Question: which of 13 crystals that contain titanium has a refractive index of 2.683, within 0.030? Method: r2SCAN+D3(BJ)-ATM in the unnamed code, one candidate per run.

The table lists the band gap of each candidate, taken from earlier calculations.

| candidate | structure | band gap (eV) |
|---|---|---|
| TiSnO4 | I4_1md | 2.21 |
| ZrTi3N4O2 | Amm2 | 1.06 |
| Sr4TiSnO8 | C2/m | 3.68 |
| Ti2N2O | I4/mmm | 0.99 |
| Zr3TiN4O2 | Amm2 | 1.58 |
| Zr2TiZn3N6 | P31m | 2.05 |
| BaTiO3 | R3m | 2.80 |
| CaTiO3 | R-3 | 4.16 |
| ZrTiO4 | I-4m2 | 2.62 |
| CaTiO3 | P4mm | 2.60 |
| HfTiO4 | I4_1md | 2.79 |
| SrTiO3 | P4mm | 2.29 |
| Sr2TiO4 | I4/mmm | 2.44 |

Earlier results for crystals that contain titanium show that a larger band gap mostly goes with a lower refractive index. This guides the choice of candidates. CaTiO3 (R-3) is calculated first. It gives 2.089. The value falls short. Moving to a smaller band gap, the next candidate is TiSnO4 (2.21 eV). It gives 2.313. The result is below the target. The next candidate should have a smaller band gap. Ti2N2O, at 0.99 eV, gives 2.824. A straight line through the last two results puts the target at a band gap of about 1.33 eV. Of the candidates left, Zr3TiN4O2 comes nearest, with 1.58 eV. It gives 2.413. Linear estimate from the last two results: band gap of about 1.19 eV. Nearest remaining candidate: ZrTi3N4O2, at 1.06 eV. Result: 2.670. The search ends with this crystal, after five runs. Its result is within the tolerance.